Problem: which of 10 crystals of space group P2_13 has a volume per atom of 22.331 Å³, within 0.600 Å³? I calculate the volume per atom with PET-OMat-S in UPET 0.3.1, one candidate at a time.

Below is the mean atomic mass of every candidate, known before the search.

```
candidate  mean atomic mass (u)
PdSbSe                   102.38
BaPtBi                   180.46
IrSi                     110.15
CoSi                      43.51
WGe                      128.24
SnSO                      55.59
BeAu                     102.99
BaPtGe                   135.01
OsSi                     109.16
RhSi                      65.50
```

Earlier results for crystals of space group P2_13 show that those with a higher mean atomic mass mostly have a larger volume per atom. I use this to choose the next candidate. I begin with SnSO and get a volume per atom of 16.333 Å³. Too low. I move to a higher mean atomic mass and choose PdSbSe (102.38 u), which gives 22.072 Å³. This crystal is the answer, and I need no further candidates.